Looking through films with (110) faces for a suitable ionisation energy

There are 11 films with (110) faces to choose from, and the one wanted has an ionisation energy of 4.955 eV, to within 0.100 eV. Its ionisation energy is found by calculations with r2SCAN in the unnamed code, done for one candidate after another.

The band gap of each candidate is already known from earlier calculations and is listed in the table below.

\begin{tabular}{lrrr}
\hline
candidate & crystal structure & film & band gap (eV) \\
\hline
SrGeF6(110) & Fm-3m & 5.9 Å & 6.44 \\
NbN(110) & I4\_1md & 13.4 Å & 0.47 \\
GaP(110) & zinc blende & 9.6 Å & 1.25 \\
InP(110) & zinc blende & 8.4 Å & 1.62 \\
ZrTiO4(110) & C2/m & 11.0 Å & 3.69 \\
HfTiNi2Sn2(110) & Pmn2\_1 & 3.8 Å & 0.22 \\
ZnCN2(110) & I-42d & 9.3 Å & 3.60 \\
CdSiP2(110) & I-42d & 6.0 Å & 0.85 \\
Mg2Ge(110) & antifluorite & 11.2 Å & 0.48 \\
CuCl(110) & zinc blende & 9.4 Å & 1.47 \\
GaAlSb2(110) & I-42d & 13.0 Å & 0.89 \\
\hline
\end{tabular}

Among films with (110) faces, a larger band gap has mostly been found together with a higher ionisation energy in earlier results, so this helped decide which candidate to try next.

Starting with GaP(110), the ionisation energy comes out as 5.563 eV.

The result lies above the target, so Mg2Ge(110) is tried next, as its band gap is smaller (0.48 eV). It gives 4.044 eV.

A linear estimate points to a band gap of about 0.94 eV. Among the remaining crystals, GaAlSb2(110) is closest (0.89 eV). For it, 4.886 eV is found.

This matches the target of 4.955 eV within the tolerance, so the search among the crystals ends here.